Among 8 crystals of three elements, we look for one with a minimum direct gap of 5.95 eV, within 0.20 eV. We calculate candidates one by one with HSE06 in VASP 6.6.1. All structures here are relaxed beforehand with PBE. For each candidate, the table gives the known mean atomic mass.

| candidate | mean atomic mass (u) |
|---|---|
| Rb5NaSe3 (P-62m) | 76.4 |
| TiSi3O8 (P3) | 21.7 |
| Ti2GeO6 (C222) | 29.4 |
| HfTiS4 (P-4m2) | 59.1 |
| K3TiF7 (P4/mbm) | 27.1 |
| Hf2N2O (Imm2) | 80.2 |
| GeSn3O8 (Cmmm) | 46.4 |
| ZrSi2Ge3 (P3m1) | 60.9 |

For crystals of three elements, earlier results link a higher mean atomic mass to a smaller minimum direct gap in most cases. We let this steer the search.

We start with HfTiS4, whose minimum direct gap comes out at 1.17 eV.

The result falls short, so we pick TiSi3O8, whose mean atomic mass is lower at 21.7 u. We obtain 6.06 eV.

This crystal meets the requirement, and we end the search.